We search for the biaxial strain in the (0001) plane that brings the Drude plasma energy of Zn (hcp) to 9.300 eV ± 0.007 eV, using PBEsol in VASP. Runs are restricted to -1, 0, +1 and +2 %, with no intermediate settings possible.

The search begins at 0 %, with a result of 9.233 eV. The value is too low, but a single point gives no direction. At +1 % the result is 9.172 eV. The last two runs, joined by a straight line, point to about −1.1 %. At −1 %, the nearest setting available, the result is 9.300 eV. That matches the target of 9.300 eV within the tolerance, and the search stops here.